To locate the pressure at which Mg2SeS (P3m1) attains a minimum direct gap of 4.0 eV within 0.1 eV, we performed HSE06@PBE calculations in GPAW 26.7.0 at several settings. The geometries entering the calculations had been obtained earlier by relaxation with PBE. Only the settings 0, 2, 4 and 6 GPa are admissible in the runs, which means that the search proceeds over these values alone.

The search opens with a run at 0 GPa, which gives 3.7 eV. The extreme setting used in the first run produced a value that was too low, which leaves only one side of the range open. The run with 2 GPa follows and gives 3.8 eV.

The linear estimate from the last two runs places the target at roughly 6.0 GPa, so the next run is made at 6 GPa, the nearest setting available. It gives 4.2 eV. A linear estimate based on the two latest runs puts the target near 4.0 GPa. Running at 4 GPa, the nearest available setting, we obtain 4.0 eV. That is close enough to the target, so the search stops at this point, having taken four runs.